At which pressure does the volume per atom of Al (fcc) come to 15.656 Å³, within 0.040 Å³? This is answered by r2SCAN calculations carried out in VASP. Results can be obtained at 0, 1.5, 3, 4.5 and 6 GPa and at no intermediate or additional settings.

At 0 GPa, a value of 15.871 Å³ is obtained.
It is known that pressure lowers the volume per atom. With the current value too high, 1.5 GPa was therefore chosen next, and 15.629 Å³ was obtained.
This result lies within the tolerance of the target value, so no further runs were made.
From interpolation between the runs, about 1.33 GPa would give exactly 15.656 Å³.